At what strain along [100] under uniaxial stress does the minimum direct gap of Al3As2P (I-4m2) reach 1.59 eV, within 0.01 eV? Calculations with LDA in VASP answer the question. Runs were possible at a fixed set of values, namely 0, +0.75, +1.5 and +2.25 %.

At 0 %, the first calculation yields 1.70 eV. Starting at one end of the range gave a value above the target. The search can now only go in one direction. It continues with +0.75 %. The result there is 1.65 eV. The last two runs define a straight line. It hits the target at roughly +1.65 %. At +1.5 %, the nearest setting, the value is 1.61 eV. The change went the right way without arriving. So the next run moves on to +2.25 %. It returns 1.55 eV. The two neighbouring settings +1.5 % and +2.25 % enclose the target of 1.59 eV. Yet neither result lands within the tolerance. There is no setting in between to try. The best available is +1.5 %, at 1.61 eV. A linear estimate places the target near +1.75 %.